### Screening indium-doped crystals that contain silicon for a target substitution energy

This search looks for a crystal with a substitution energy of -1.4 eV, within 0.1 eV, among 12 indium-doped crystals that contain silicon. Each candidate is calculated separately with PBEsol as implemented in Quantum ESPRESSO 7.5. Values of distance to the site's neighbours for the candidates, as obtained in earlier calculations, are collected below.

```
candidate,crystal structure,defect,mean distance to neighbours (Å)
Si3Ge3N8,Pm,"In-doped, cell of 28 atoms",2.02
Ge2SiN4,I-42d,"In-doped, cell of 28 atoms",2.07
HfTiSi2C4,P3m1,"In-doped, cell of 32 atoms",2.20
NiSi2,Immm,"In-doped, +2% biaxial strain in the (110) plane, cell of 24 atoms",2.47
TlPt5Si,P4/mmm,"In-doped, +2.25% biaxial strain in the (001) plane, cell of 28 atoms",2.86
SiC,zinc blende,"In-doped, cell of 32 atoms",2.13
SiGe5,P3m1,"In-doped, cell of 24 atoms",2.57
WSi2,Immm,"In-doped, −0.5% biaxial strain in the (100) plane, cell of 27 atoms",2.67
HfSi2SnO8,I-4m2,"In-doped, cell of 36 atoms",1.96
SiGeSn2O8,Cmmm,"In-doped, cell of 48 atoms",2.12
ZnSiAs2,I-42d,"In-doped, cell of 32 atoms",2.62
TiSi2,Cmcm,"In-doped, cell of 30 atoms",2.81
```

The selection relies on a trend seen in earlier results for indium-doped crystals that contain silicon: a larger distance to the site's neighbours mostly accompanies a lower substitution energy. Starting with In-doped SiGe5, the calculated substitution energy is 0.7 eV. With the value too high, the next choice is In-doped TiSi2, whose distance to the site's neighbours of 2.81 Å is larger. The calculation gives 1.6 eV. The value for In-doped TiSi2 runs counter to the rule of thumb and moves away from the target. Factors other than the distance to the site's neighbours evidently contribute, and further candidates are examined. Since the value exceeds the target, the search moves to a larger distance to the site's neighbours and takes In-doped TlPt5Si (2.86 Å). Its result is -1.4 eV. This meets the target within the tolerance, and the crystal sought is thus identified.